## Finding a crystal with a chosen formation energy among crystals that contain germanium

Among 9 crystals that contain germanium, one with a formation energy of -1.80 eV/atom (tolerance 0.07 eV/atom) is sought. Candidates are calculated one after the other with PBE in ABINIT. Previous calculations have established the volume per atom of each candidate. These values are collected here.

| candidate | structure | volume per atom (Å³) |
|---|---|---|
| GeSnS2 | P4/mmm | 22.689 |
| GeSnTe2 | P4/mmm | 30.137 |
| GeSn | zinc blende | 30.101 |
| SiGe | P3m1 | 21.995 |
| Li8Ge2SO7 | Pm | 10.914 |
| CaGe2 | CdI2 type | 23.596 |
| CaGe2 | R-3m | 24.016 |
| HfGeO4 | Pnc2 | 10.824 |
| SiGe5Sn2 | P3m1 | 26.402 |

The choice of candidates is guided by earlier results for crystals that contain germanium, in which a larger volume per atom mostly came with a higher formation energy. A first calculation, for SiGe, yields 0.02 eV/atom. Since the value is too high, the next candidate is HfGeO4, with a smaller volume per atom of 10.824 Å³. Its result is -2.47 eV/atom. The result lies below the target. We therefore move to a larger volume per atom and calculate Li8Ge2SO7 (10.914 Å³), which yields -1.82 eV/atom. This crystal is the one sought, and the search ends with three runs in total.